It is to be found which of 13 crystals that contain magnesium reaches an effective electron mass of 0.311 mₑ to within 0.020 mₑ. For this, r2SCAN calculations in the unnamed plane-wave code are run on one candidate at a time. Earlier calculations provide the minimum direct gap of every candidate, as shown below.

| candidate | structure | minimum direct gap (eV) |
|---|---|---|
| Mg3Al2SnO8 | Cm | 3.7 |
| Mg2ZnCdS4 | Pm | 2.8 |
| Ca2MgO3 | P-3m1 | 5.2 |
| MgZn4SeS4 | R3m | 2.2 |
| MgBe3Te2S2 | R3m | 2.3 |
| Mg3Hg3SeS5 | P3m1 | 0.5 |
| MgMoO4 | I4_1/a | 2.8 |
| MgZnCd2Se4 | Amm2 | 1.6 |
| MgZn2Cd3O6 | P31m | 0.8 |
| Mg2BrCl3 | P-6m2 | 3.6 |
| MgGeN2 | R3m | 0.7 |
| MgSn3O4 | Cm | 1.4 |
| Mg6As3P | R-3m | 1.2 |

For crystals that contain magnesium, it is known from earlier results that a larger minimum direct gap mostly goes with a larger effective electron mass. Candidates are chosen with this in mind.

A first calculation was made for MgZn2Cd3O6, giving 0.166 mₑ. The value is too low. The search moves to a larger minimum direct gap. For MgSn3O4, with 1.4 eV, the result is 0.638 mₑ. The linear estimate based on the last two results is a minimum direct gap of about 1.0 eV. Since Mg6As3P, with 1.2 eV, comes nearest among the remaining candidates, it was chosen, and 0.297 mₑ was found. The target of 0.311 mₑ is met by this crystal, so the search is ended here.